This brief records a search for the pressure that brings the density of HfTiO4 (P-4m2) to 7.920 g/cm³, to within 0.020 g/cm³, using r2SCAN as implemented in GPAW. Calculations are available only at the following settings: 0, 3, 6 and 12 GPa.

The first run, at 0 GPa, gives 7.683 g/cm³.
At this stage the result is too low. It is known that pressure raises the density. The search therefore moves to 6 GPa, where the value is 7.919 g/cm³.
With this result inside the tolerance, the search stops.